This search uses PBEsol in the unnamed plane-wave code to calculate the substitution energy of 11 indium-doped crystals, one at a time, until one comes to 4.0 eV within 0.2 eV.

From previous calculations, the change in volume per atom of every candidate is known. The table lists them.

| candidate | crystal structure | defect | change in volume (%) |
|---|---|---|---|
| ScS | rock salt | In-doped, cell of 54 atoms | 1.56 |
| AlCo | CsCl type | In-doped, cell of 32 atoms | 2.02 |
| Zn3Cd2Se4S | R3m | In-doped, cell of 40 atoms | 0.98 |
| Si3CO8 | C2 | In-doped, cell of 48 atoms | 3.74 |
| CrMo3N4 | P-3m1 | In-doped, cell of 32 atoms | 3.04 |
| MgZnCdO3 | Cm | In-doped, cell of 36 atoms | 2.15 |
| Cs2TeCl6 | Fm-3m | In-doped, cell of 36 atoms | -1.45 |
| BaHfN2 | P4/nmm | In-doped, cell of 32 atoms | 0.35 |
| Zn5CdTe5S | P3m1 | In-doped, cell of 48 atoms | 0.58 |
| Sn | I4/mmm | In-doped, cell of 32 atoms | 0.11 |
| Pt2SiGe | Pm | In-doped, cell of 32 atoms | 0.99 |

Among indium-doped crystals, a larger change in volume per atom has mostly gone with a higher substitution energy in earlier results. That is used here to pick candidates. Candidate one is In-doped Pt2SiGe, and it gives 0.0 eV. Below target. Next is In-doped CrMo3N4, chosen for its larger change in volume per atom (3.04 %), and it gives 4.0 eV. That is a match, which ends the search after two runs.